We have 14 crystals of three elements and want one with an effective hole mass of 1.99 mₑ, allowing 0.10 mₑ. Calculations with RPBE in SIESTA are made for one candidate at a time. We did not relax the structures with the same method: that step had already been done with PBEsol.

Earlier calculations give the following values of band gap for the candidates.

| candidate | band gap (eV) |
|---|---|
| Zr3Hf2O10 (R-3m) | 3.468 |
| Al3As2P (I-4m2) | 1.553 |
| ZnSnO3 (R-3) | 1.707 |
| Si4PbC5 (P3m1) | 0.505 |
| SiGe3O8 (Immm) | 2.209 |
| Al5InN6 (P3m1) | 1.634 |
| Ga5SbP4 (I-4) | 1.510 |
| Ge3CO8 (C2) | 3.551 |
| SnSiO4 (C222_1) | 3.143 |
| HfSiO4 (I4_1/amd) | 5.409 |
| Sc3BN4 (Pm) | 0.734 |
| HgSe2C2 (Pc) | 2.122 |
| AlBiO3 (R3c) | 2.913 |
| Cd3Te2S (Imm2) | 0.878 |

We let earlier results for crystals of three elements guide the choice. In those, a larger band gap mostly came with a larger effective hole mass.

The search opens with Cd3Te2S. Its effective hole mass is 0.21 mₑ. The value lies below the target. Moving to a larger band gap, we calculate SnSiO4, whose band gap is 3.143 eV, and get 3.53 mₑ. Joining the last two results by a straight line, we expect the target at a band gap near 2.092 eV. The closest remaining candidate is HgSe2C2 (2.122 eV), which gives 1.06 mₑ. By a straight-line estimate, we want a band gap of about 2.506 eV. The remaining candidate closest to this is SiGe3O8, at 2.209 eV, and it gives 1.32 mₑ. This is too low, so we turn to a crystal with a larger band gap: AlBiO3, whose band gap is 2.913 eV. It gives 1.54 mₑ. With five runs completed, the search has found nothing, and it is worth seeing why it stops. The rule guiding the search, applied to the results so far, calls for a band gap between 2.913 eV and 3.143 eV when aiming at 1.99 mₑ. No untried candidate falls between those values. The closest we came was 1.54 mₑ, for AlBiO3.